The task is to find which of 10 films with (100) faces that contain fluorine reaches a net spin moment per atom of 0.17 μB ±0.04 μB. Candidates are run one by one with PBEsol in the unnamed plane-wave code.

Each candidate's mean nearest-neighbour distance, from earlier calculations:

```
candidate	crystal structure	film	mean nearest-neighbour distance (Å)
Sr2Fe2Se2OF2(100)	I4/mmm	8.0 Å	2.2856
MgFeF4(100)	–	10 Å, F at the surface	1.9783
Li4VNiO4F2(100)	–	9 Å, Ni at the surface	1.8161
Mg3Fe3Cl2F10(100)	–	10 Å, Cl at the surface	2.0512
Mn3Co3Br2F10(100)	–	10 Å, Br at the surface	2.0930
Li4VMnO4F2(100)	–	9 Å, Mn at the surface	1.9120
Mn3Co3Cl2F10(100)	–	10 Å, Cl at the surface	2.0753
Li4VFeO4F2(100)	–	9 Å, Fe at the surface	1.9126
Mg3Fe3Br2F10(100)	–	10 Å, Br at the surface	2.0695
MnCoF4(100)	Cmmm	6.7 Å	1.9982
```

For films with (100) faces that contain fluorine, previous calculations show mean nearest-neighbour distance and net spin moment per atom mostly rising together: a larger mean nearest-neighbour distance, a larger net spin moment per atom. The choice follows from that. First candidate Mg3Fe3Cl2F10(100), result 0.67 μB. Above the target. A smaller mean nearest-neighbour distance is tried with Li4VMnO4F2(100) (1.9120 Å), which gives 0.35 μB. By a linear estimate the target needs a mean nearest-neighbour distance of about 1.8337 Å. I ran Li4VNiO4F2(100) (1.8161 Å), the nearest remaining, and got 0.16 μB. 0.16 μB for Li4VNiO4F2(100) is close enough to 0.17 μB. That took three runs.